This entry seeks the strain along [001] under uniaxial stress at which TiWGe2 (Pmm2) has a volume per atom of 15.346 Å³. A deviation of 0.007 Å³ is accepted. The runs use PBEsol in VASP 6.6.1. Each run must use one of the settings -2.25, -1.5, -0.75 and 0 %.

A first calculation at 0 % yields 15.389 Å³.

The value so far is too high. It is known that stretching a crystal usually gives it more volume. The next setting is chosen on the side this points to. That setting is -0.75 %. It gives 15.343 Å³.

This value counts as a match for the target of 15.346 Å³. The search ends here.

A value of exactly 15.346 Å³ is expected near -0.701 %, by interpolation between the runs.